# Determination of the biaxial strain in the (0001) plane giving a set minimum direct gap for WMoTe4 (P-6m2)

For WMoTe4 (P-6m2), which biaxial strain in the (0001) plane gives a minimum direct gap of 1.051 eV within 0.006 eV? Calculations with rev-vdW-DF2 in VASP decide. The admissible settings are -1.5, -1, -0.5 and 0 %, and no others.

At 0 %, the first run gives 0.924 eV.

The starting setting was at one end of the range, and it fell short. Hence only settings on the opposite side are left, and -1 % is tried next, giving 1.006 eV.

The last two runs, joined by a straight line, put the target near -1.55 %. Run at -1.5 %, the closest available: 1.049 eV.

This is within the tolerance, and the search ends.